The target was a Young's modulus of 51.59 GPa, within 0.40 GPa, for Na2S (antifluorite), to be reached by choosing the pressure. The calculations were done with PBEsol in Quantum ESPRESSO 7.5. Runs were possible only at 0, 1.5, 3 and 6 GPa.

A first run was made at 1.5 GPa, giving 49.06 GPa. Since the result was too low and a single run did not show the direction, 6 GPa was tried next. The value there was 54.29 GPa. The straight line through the two latest points met the target at about 3.7 GPa. At 3 GPa, the nearest available setting, the result was 51.52 GPa. This met the target within the tolerance. In all, three runs were made.